Runs with r2SCAN in VASP are used to find the share of In replaced by V at which In2O3 (R-3c) reaches a density of 5.6 g/cm³. A deviation of up to 0.1 g/cm³ is accepted. We can run at 0, 25, 50, 75 and 100 %. No other settings are possible.

The search begins with a run at 100 %, which gives 4.9 g/cm³. The first run at an extreme setting gave a value that was too low. This leaves settings on one side only. We therefore try 50 %. The result is 6.3 g/cm³. A straight line through the last two runs reaches the target at about 75 %. The nearest available setting is 75 %. It gives 5.6 g/cm³. This result meets the target. The search stops after three runs.